### A search over the biaxial strain in the (0001) plane for the density of InCuSi2O6 (R3)

The aim of this search is to find the biaxial strain in the (0001) plane at which the density of InCuSi2O6 (R3) reaches 5.63 g/cm³, within 0.01 g/cm³. The question is answered with PBEsol calculations in VASP. For this question, the available settings are -0.5, 0, +0.5 and +1 %. Runs at any setting in between cannot be made.

As a starting point, a run at 0 % yields 5.60 g/cm³.

So far the value is too low. Since stretching a crystal usually lowers its density, the next setting should lie on the side that corrects this, and -0.5 % was chosen. It gave 5.63 g/cm³.

This is within the tolerance, and the search ends here after two runs.